Which biaxial strain in the (001) plane gives Ta (bcc) a density of 16.258 g/cm³, within 0.020 g/cm³? Runs with PBE in VASP 6.6.1 are used to find it. Runs are available only at -1.5, -0.75, 0, +0.75 and +1.5 %.

The search starts at 0 %. The result is 16.431 g/cm³.
So far the result is too high. Because stretching a crystal usually lowers its density, the search moved to +0.75 %. That run gave 16.340 g/cm³.
A straight line through the last two runs reaches the target at about +1.43 %. The nearest available setting is +1.5 %. It gives 16.247 g/cm³.
This is within the tolerance of the target, so the search stops.